# Finding a target transverse strain for TaNbC2 (Cm) by varying the strain along [001] under uniaxial stress

Using PET-OMat-S in UPET, we calculate the transverse strain of TaNbC2 (Cm) at several settings of the strain along [001] under uniaxial stress, looking for the one that gives 0.155 % within 0.030 %. Runs are available at -1, -0.5, +0.5 and +1 % and at no other settings.

Our starting point is -1 %, which gives 0.281 %. A value that is too high can be corrected with some basic physics: a crystal that is stretched in one direction usually shrinks across it. So we move to -0.5 %. This gives 0.137 %. This lies within the tolerance, so we are done.